Which of 12 crystals that contain silicon attains a volume per atom of 16.160 Å³, within a tolerance of 0.200 Å³? Candidates are calculated in turn, at the PBEsol level in VASP. The candidates, together with their mean atomic mass, already known, are set out below.

```
candidate    structure  mean atomic mass (u)
Co2PdPtSi4          Pm                  66.5
BaSiO3            Amm2                  42.7
TaW2Si6           C2/m                  79.7
ZrTiSi2         Pmn2_1                  48.8
Ga2Si2O7          C2/c                  28.0
TaSi5C6           P3m1                  32.8
ZrHfSi2         P2_1/m                  81.5
Hf4Ta5VSi6          P3                 114.9
NiPd3Ru2Si3         Pm                  73.8
HfCo6Si2Ge4      P-6m2                  67.6
W2MoSi6         I4/mmm                  70.2
RuSi         NiAs type                  64.6
```

Earlier results for crystals that contain silicon show that those with a higher mean atomic mass mostly have a larger volume per atom, and this guides the choice of candidate.

1. For TaSi5C6, the first crystal calculated, the volume per atom is 10.952 Å³.
2. The next candidate, Hf4Ta5VSi6, has a higher mean atomic mass, namely 114.9 u, since the last result was too low. Its value is 16.257 Å³.

This crystal therefore meets the requirement, and the search is complete.